Using PBEsol in CP2K, runs on LiNbS2 (P6_3/mmc) are made at several values of pressure until the lattice parameter c comes to 12.20 Å, within 0.03 Å. No settings other than 0, 3, 6 and 12 GPa could be computed in this series.

The first run, at 3 GPa, gave 12.65 Å. The present result is too high, and because pressure usually shortens the lattice parameters, the appropriate side of the range is clear. The next run, at 6 GPa, returned 12.47 Å.

A straight line through the last two runs reaches the target at about 10.5 GPa. The nearest available setting, 12 GPa, gave 12.20 Å. The target is thus met within the tolerance, and the search concludes.